Which of 11 crystals of three elements has a minimum direct gap of 0.896 eV, within 0.100 eV? The minimum direct gap is calculated with LDA in SIESTA, one candidate at a time. All crystal structures had been relaxed with PBEsol before these calculations. For guidance, the known mean atomic mass of each candidate appears in the following table.

\begin{tabular}{lrr}
\hline
candidate & structure & mean atomic mass (u) \\
\hline
HfPbO3 & Pnma & 87 \\
HfSnO3 & P4mm & 69 \\
Rb2GeSe3 & C2/m & 80 \\
Si2GeN4 & Pm & 26 \\
ZnGeO3 & C2/m & 37 \\
ZnAl2S4 & spinel & 35 \\
GaAl3N4 & Cm & 26 \\
YAgTe2 & P-42\_1m & 113 \\
Mg4CdO5 & I-4m2 & 29 \\
Zr3HfO8 & Amm2 & 48 \\
Hf3SiO8 & Amm2 & 58 \\
\hline
\end{tabular}

Guiding the choice is a trend from earlier results for crystals of three elements: those with a higher mean atomic mass mostly have a smaller minimum direct gap. The first candidate is HfPbO3, and its minimum direct gap comes out as 2.630 eV. Since the result exceeds the target, YAgTe2 follows, with a higher mean atomic mass of 113 u, and yields 0.861 eV. That matches the target of 0.896 eV, so this is the crystal the search was looking for. Total: two runs.